**Matching a target volume per atom in LaGa2 (P6/mmm) through the biaxial strain in the (0001) plane**

To find the biaxial strain in the (0001) plane at which the volume per atom of LaGa2 (P6/mmm) comes to 23.98 Å³ (within 0.04 Å³), I ran r2SCAN calculations in GPAW 26.7.0. As for the grid, it covers -0.75, 0, +0.75 and +1.5 % and nothing in between, since no other settings could be run.

First try: -0.75 %, which gives 23.75 Å³. So far the result is too low, and stretching a crystal usually gives it more volume. That points to +0.75 %, and running it gave 24.26 Å³. A straight line through the last two runs reaches the target at about -0.07 %. The nearest available setting is 0 %, which gives 24.00 Å³. Close enough: the result is within tolerance, and three runs were needed in total.